This search determines the biaxial strain in the (001) plane that brings the mean nearest-neighbour distance of ZnS (zinc blende) to 2.377 Å (tolerance 0.002 Å). Each run is a PBE calculation in CP2K. Runs are available only at -2.4, -1.2, 0, +1.2 and +2.4 %.

Run 1 at 0 %: 2.362 Å. The current value is too low, and stretching a crystal usually moves its atoms apart. This points to +2.4 % as the next setting. It gives 2.378 Å. This is within the tolerance, and the search ends.